## Finding the pressure that gives LuYAl2O6 (P4/mmm) a chosen density

The question is: what pressure brings the density of LuYAl2O6 (P4/mmm) to 6.966 g/cm³, to within 0.009 g/cm³? The calculations use PBEsol in VASP. Only the following settings can be used in a run: 0, 1.5, 3, 4.5 and 6 GPa.

The first setting tried is 3 GPa, which gives 7.064 g/cm³.

At this point the result is too high. It is known that pressure raises the density. Applying this, the next setting is 0 GPa, and the run gives 6.970 g/cm³.

No further runs are needed, because this value is within the tolerance. In total, the search took two runs.